Finding the biaxial strain in the (001) plane that gives Co2Ni3Si10 (I4/mmm) a desired volume per atom

At which biaxial strain in the (001) plane does the volume per atom of Co2Ni3Si10 (I4/mmm) come to 13.10 Å³, within a tolerance of 0.01 Å³? To answer this, a series of SevenNet-0 calculations was run in SevenNet. Calculations are available only at -2.25, -1.5, -0.75 and 0 %, so the answer can be given only in terms of these settings.

The search begins at −0.75 %, where the calculation yields 13.13 Å³. It is established that stretching a crystal usually gives it more volume. As the value found up to this point is too high, the search continued at −2.25 %, where the calculation gave 13.05 Å³. The last two runs, joined by a straight line, suggest that the target lies at about −1.31 %. The next run therefore uses −1.5 %, the nearest setting available, and gives 13.10 Å³. No further calculation is required, as this result already lies within the tolerance.